### Finding the biaxial strain in the (0001) plane that gives ZnS (P6_3mc) a chosen minimum direct gap

For ZnS (P6_3mc), we look for the biaxial strain in the (0001) plane at which the minimum direct gap equals 2.267 eV within 0.010 eV. Each run uses TPSS in Quantum ESPRESSO. We take the crystal structures from relaxations carried out beforehand with r2SCAN. The calculations cover only the settings -1.5, 0, +1.5 and +3 %.

The first run, at 0 %, gives 2.386 eV.

The value exceeds the target, and one point alone gives no direction. We therefore run at +1.5 % and find 2.270 eV. The value falls within the tolerance, which concludes the search.